### Target density of GaAs (zinc blende) and the corresponding strain along [001] under uniaxial stress

Calculations with PBEsol in SIESTA 5.4.2 were used to find the strain along [001] under uniaxial stress at which GaAs (zinc blende) attains a density of 5.12 g/cm³, within 0.01 g/cm³. No settings other than -1.5, 0, +1.5 and +3 % can be used in the calculations.

The calculation at 0 %, the first of the series, gave 5.18 g/cm³. Because stretching a crystal usually lowers its density, a value that is too high indicates on which side the next setting should lie. Accordingly, +1.5 % was tried, with a result of 5.15 g/cm³. A straight line through the last two runs reaches the target at about +3.0 %. The nearest available setting, +3 %, gave 5.12 g/cm³. This lies within the tolerance, and the search was ended after three runs.